This section identifies which of 14 crystals of three elements has a maximum zone-centre phonon frequency without LO shift of 236 cm⁻¹, within 20 cm⁻¹. We calculated candidates one by one with PET-OMat-S in UPET.

We list below the volume per atom of each candidate. The values come from earlier calculations.

| candidate | volume per atom (Å³) |
|---|---|
| Ga2PCl (R-3m) | 20.548 |
| In2AsP (P3m1) | 28.035 |
| Cr5W2N7 (P-6m2) | 8.868 |
| WGeO5 (Amm2) | 13.018 |
| Tl2MoO6 (P-31m) | 13.247 |
| Y3TiO6 (P-62m) | 17.265 |
| LaTaO4 (P2/c) | 14.050 |
| AlCoCu (Imma) | 12.648 |
| Ta2WC3 (I4/mmm) | 10.977 |
| Cr3GaB4 (Pmmm) | 8.823 |
| Al2GaPt2 (P3m1) | 16.460 |
| Ti3NbCo12 (Cmmm) | 11.594 |
| GaIn3As4 (Cm) | 28.143 |
| Ni2AsP (Amm2) | 13.467 |

Among crystals of three elements, a larger volume per atom mostly goes with a lower maximum zone-centre phonon frequency without LO shift, according to earlier results. This trend guided the search.

The first candidate is In2AsP. Its maximum zone-centre phonon frequency without LO shift is 286 cm⁻¹. The result exceeds the target. GaIn3As4, with its larger volume per atom of 28.143 Å³, gives 229 cm⁻¹. The result is within the tolerance, so the search ends with this crystal after two runs.